**Worked example: a target density of states near the Fermi level among films with (11-20) faces that contain molybdenum**

Problem: 14 films with (11-20) faces that contain molybdenum are candidates for a density of states near the Fermi level of 1.092 states/eV per atom, within 0.020 states/eV per atom. We calculate them one by one with PBEsol in the unnamed plane-wave code.

Below, mean nearest-neighbour distance for each candidate, taken from earlier calculations.

```
candidate	crystal structure	film	mean nearest-neighbour distance (Å)
MoSiC2(11-20)	P3m1	9.3 Å	1.891
NaMoO2(11-20)	R-3m	7.1 Å	2.102
ZrMoN2(11-20)	P-6m2	8.9 Å	2.099
MoP(11-20)	WC type	11.2 Å	2.406
MoGeO2(11-20)	R-3m	5.6 Å	2.026
Mo2O3(11-20)	R-3c	9.3 Å	2.005
HfMoCN(11-20)	P3m1	4.5 Å	2.069
NbMoN2(11-20)	P-6m2	8.7 Å	2.100
Zr3W2MoC6(11-20)	–	9 Å, Mo at the surface	2.136
MoB2(11-20)	–	11 Å, Mo at the surface	1.939
W2Mo5B14(11-20)	–	11 Å, W at the surface	1.940
MoGeC2(11-20)	P3m1	4.8 Å	1.963
TaWMoP3(11-20)	P3m1	8.1 Å	2.414
NbAlMo(11-20)	P3m1	4.5 Å	2.520
```

Earlier results for films with (11-20) faces that contain molybdenum show mean nearest-neighbour distance and density of states near the Fermi level mostly rising together: a larger mean nearest-neighbour distance, a higher density of states near the Fermi level. The next candidate is chosen accordingly.

First, MoSiC2(11-20). Its density of states near the Fermi level comes out as 0.391 states/eV per atom.

This is too low, so a crystal with a larger mean nearest-neighbour distance comes next: TaWMoP3(11-20), with a mean nearest-neighbour distance of 2.414 Å. It gives 0.749 states/eV per atom.

To bring the value up, we choose a larger mean nearest-neighbour distance. NbAlMo(11-20) has 2.520 Å and gives 1.097 states/eV per atom.

The search ends here: this crystal is the one sought, after three runs.